# Setting the biaxial strain in the (0001) plane to get the target volume per atom for LuYO3 (P3m1)

The question was what biaxial strain in the (0001) plane brings the volume per atom of LuYO3 (P3m1) to 13.057 Å³, give or take 0.020 Å³. I searched for the answer with PBE in VASP 6.6.1. Runs are possible only at -3, -2, -1 and 0 %.

I began with 0 %, which gave 13.436 Å³.

The last result was too high, and since stretching a crystal usually gives it more volume, −2 % was the sensible next setting. That run gave 13.190 Å³.

The last two runs, joined by a straight line, point to about −3.1 %. I went with −3 %, the closest I could do, which gave 13.070 Å³.

This is close enough to 13.057 Å³, and the search ended with that run.